Tuning the birefringence of LaYO3 (P3m1) by biaxial strain in the (0001) plane

Calculations with PBE in Quantum ESPRESSO 7.5 serve to establish the biaxial strain in the (0001) plane at which LaYO3 (P3m1) attains a birefringence of -0.0575, within 0.0020. The available runs are restricted to the settings -1.2, 0, +1.2 and +2.4 %.

Starting at 0 %, the calculation returns -0.0463. The result lies above the target. To establish the direction, a second calculation is carried out at +1.2 %, which yields -0.0362.

Drawing a straight line through the two most recent results gives about -1.3 % for the target. The run at -1.2 %, the nearest available setting, gives -0.0570. The value is within the tolerance of the target, so the search stops here, after three runs in total.

Listed in chronological order, the runs were as follows.

```
strain (%)  birefringence, extraordinary less ordinary index
0                                                    -0.0463
1.2                                                  -0.0362
-1.2                                                 -0.0570
```